The aim is to find the biaxial strain in the (001) plane that brings the in-plane stress of AlGa2InO6 (Cm) to -2.502 GPa, to within 0.300 GPa. Calculations use PBE in VASP. Runs can only be done at -1.6, -0.8, +0.8 and +1.6 %.

First, at +0.8 %: 1.817 GPa.

Next comes -0.8 %, chosen because more stretching needs more tensile stress and the value so far is too high. This run gives -1.620 GPa.

Going further in the same direction, -1.6 % returns -2.704 GPa.

The target of -2.502 GPa is thus met within the tolerance after three runs.